### Candidate search for a given volume per atom among crystals that contain selenium

14 crystals that contain selenium are candidates. Goal: volume per atom 23.16 Å³ within 0.50 Å³. The volume per atom of each is computed in turn with r2SCAN+D3(BJ)-ATM in the unnamed plane-wave code. The table lists the mean atomic mass of each candidate, known beforehand.

| candidate | structure | mean atomic mass (u) |
|---|---|---|
| H16Se2C11 | P-1 | 11 |
| Ga3InTeSe3 | P3m1 | 86 |
| Mg2Cd2HgTe2Se3 | P1 | 97 |
| Zn8Te2Se3S3 | P3m1 | 69 |
| Hf3SnSe8 | P-3m1 | 107 |
| MgCd3Se4 | P-43m | 85 |
| Cd4SeS3 | P3m1 | 78 |
| GaInSe2 | P-6m2 | 86 |
| SnSeS | P3m1 | 77 |
| ZnCdSe2 | P-4m2 | 84 |
| Mg2SeS | P4/mmm | 40 |
| Zn3SeS2 | Cm | 57 |
| Hg2TeSe | P-4m2 | 152 |
| In2SeS | P-6m2 | 85 |

The choice relies on earlier results for crystals that contain selenium: where the mean atomic mass is higher, the volume per atom is mostly larger.

Starting with Hg2TeSe, the calculation gives 32.04 Å³.

Above target. Mg2Cd2HgTe2Se3, whose mean atomic mass is lower at 97 u, gives 30.12 Å³.

Too high. Next is Zn3SeS2, with the lower mean atomic mass of 57 u, giving 20.35 Å³.

The last two results, joined by a straight line, place the target near a mean atomic mass of 69 u. Zn8Te2Se3S3, with 69 u, is closest of those left. Result: 22.63 Å³.

By a linear estimate from the last two results, the target lies at about 72 u in mean atomic mass. Next is SnSeS (77 u): 24.86 Å³.

Outcome: no match. Expected mean atomic mass: 69 u to 77 u, based on results to date and the rule guiding the search. Untried candidates in this interval: none. Closest: Zn8Te2Se3S3, at 22.63 Å³. Total: five runs.